# Finding a crystal with a chosen minimum direct gap among crystals that contain magnesium

Out of 15 crystals that contain magnesium, we look for one with a minimum direct gap of 2.9 eV, within 0.1 eV, and compute the minimum direct gap one candidate at a time with LAK in VASP 6.6.1. We don't relax the structures in these runs. That step uses PBE, a different method, and happens first. Here is the mean atomic mass for all the candidates, known before we begin:

<table>
<tr><th>candidate</th><th>structure</th><th>mean atomic mass (u)</th></tr>
<tr><td>MgSnP2</td><td>Ima2</td><td>51.2</td></tr>
<tr><td>Mg2SiSnN4</td><td>Pc</td><td>31.4</td></tr>
<tr><td>MgSiN2</td><td>P3m1</td><td>20.1</td></tr>
<tr><td>Mg3Zn2O5</td><td>R-3m</td><td>28.4</td></tr>
<tr><td>MgMoH2O5</td><td>P-1</td><td>22.5</td></tr>
<tr><td>MgS</td><td>P6_3mc</td><td>28.2</td></tr>
<tr><td>MgO</td><td>Pm-3n</td><td>20.2</td></tr>
<tr><td>MgPb2SeS2</td><td>P3m1</td><td>97.0</td></tr>
<tr><td>Mg3ZnO4</td><td>R-3m</td><td>25.3</td></tr>
<tr><td>Mg4Te2SeS</td><td>R3m</td><td>57.9</td></tr>
<tr><td>MgCdTe2</td><td>R3m</td><td>98.0</td></tr>
<tr><td>MgZn3HgS5</td><td>R3m</td><td>58.1</td></tr>
<tr><td>Mg7ZnO8</td><td>P2/m</td><td>22.7</td></tr>
<tr><td>MgZnO2</td><td>R3m</td><td>30.4</td></tr>
<tr><td>MgI2O6</td><td>P2_1</td><td>41.6</td></tr>
</table>

Here the mean atomic mass helps us. For crystals that contain magnesium, earlier results show that a higher mean atomic mass mostly means a smaller minimum direct gap, so we pick candidates accordingly.

The first candidate is MgZn3HgS5, which gives 1.7 eV. Too low. We move to a lower mean atomic mass and take Mg2SiSnN4, whose mean atomic mass is 31.4 u. It gives 3.0 eV. Here we find it: this is the crystal we are after.